This example searches among 11 crystals of three elements. The goal is a minimum direct gap of 3.390 eV, within 0.100 eV. Each run calculates one candidate with LAK in VASP. The structures used here come from an earlier relaxation with r2SCAN. The mean atomic mass of each candidate is already known. It is listed below.

| candidate | mean atomic mass (u) |
|---|---|
| Ba3In2O6 (I4/mmm) | 67.1 |
| Zr3SiO8 (P2/m) | 35.8 |
| SrMg2As2 (P-3m1) | 57.2 |
| GaInAs2 (Pmn2_1) | 83.6 |
| TiGeO4 (P321) | 30.7 |
| ZrSiO4 (P2_1/c) | 30.6 |
| ZrWO5 (I4mm) | 50.7 |
| BeSiAs2 (I-42d) | 46.7 |
| MgZn2O3 (Imm2) | 33.8 |
| AlGa4Sb5 (R3m) | 91.5 |
| Cd8Te7Se (Pmm2) | 117.0 |

Among crystals of three elements, a higher mean atomic mass mostly goes with a smaller minimum direct gap. This is known from earlier results, and it guides our choice.

We start with Cd8Te7Se. The result is 1.216 eV. The result lies below the target. So we turn to Ba3In2O6, which has a lower mean atomic mass of 67.1 u. Its value is 2.113 eV. The value falls short of the target. Next is Zr3SiO8, with a lower mean atomic mass, namely 35.8 u. The calculation gives 3.334 eV. This is the crystal sought. We found it after three runs.